Setting the in-plane stress of Ba2ZnHgO4 (P4/mmm) by varying the biaxial strain in the (001) plane

The aim is the biaxial strain in the (001) plane at which Ba2ZnHgO4 (P4/mmm) has an in-plane stress of -3.10 GPa, to within 0.30 GPa. Calculations use PBE+D3 in SIESTA. The choice is limited to -2, -1, +1 and +2 %, since calculations are possible at these settings and at no others.

The first run, at +1 %, gives 1.59 GPa. It is known that more stretching needs more tensile stress. Because the current value is too high, the next run used -1 % and obtained -1.42 GPa. By a straight line through the last two runs, the target lies at about -2.1 %. Taking the nearest setting, -2 %, the result is -3.27 GPa. That result is within the tolerance, and the search stops after three runs.

The table below lists every run described above, in the order in which they were made.

| strain (%) | in-plane stress (GPa) |
|---|---|
| 1 | 1.59 |
| -1 | -1.42 |
| -2 | -3.27 |